Locating the share of Ta replaced by Mo that gives TaNb (CsCl type) a chosen volume per atom

Calculations with PBEsol, run in Quantum ESPRESSO, are used to find the share of Ta replaced by Mo at which TaNb (CsCl type) has a volume per atom of 17.1 Å³ to within 0.1 Å³. Only the following settings can be calculated: 0, 33.3, 66.7 and 100 %.

The search starts at 100 %, which gives 16.3 Å³. The first run used a setting at one end of the available range, and its value was too low. Only settings on one side therefore remain, and the next is 33.3 %, which gives 17.1 Å³. The search ends at 33.3 %: 17.1 Å³, within tolerance, after two runs.